The target is a minimum optical phonon frequency of 63.52 cm⁻¹, with a tolerance of 3.00 cm⁻¹. There are 10 crystals with the Heusler structure to choose from. We calculate them one at a time, with PBEsol in VASP.

Before we start, let us look at what is known. Earlier calculations provide the mean nearest-neighbour distance of each candidate. The table lists them.

```
candidate	mean nearest-neighbour distance (Å)
ZrNi2Sn	2.70
HfInAg2	2.89
TiPd2Sn	2.76
MnInNi2	2.58
HfAlCu2	2.66
CsNa2As	3.32
TaGaNi2	2.56
FeNi2Sb	2.56
TiTaRu2	2.68
LiGa2Pt	2.64
```

Here is a useful pattern from earlier results. Among crystals with the Heusler structure, the minimum optical phonon frequency is mostly lower when the mean nearest-neighbour distance is larger. This guides the search.

1. We start with HfInAg2. The calculation gives 111.96 cm⁻¹.
2. The value lies above the target. The next candidate should have a larger mean nearest-neighbour distance. CsNa2As has 3.32 Å, and it gives 62.13 cm⁻¹.

That is a match. The crystal meets the target of 63.52 cm⁻¹, and the search ends after two runs.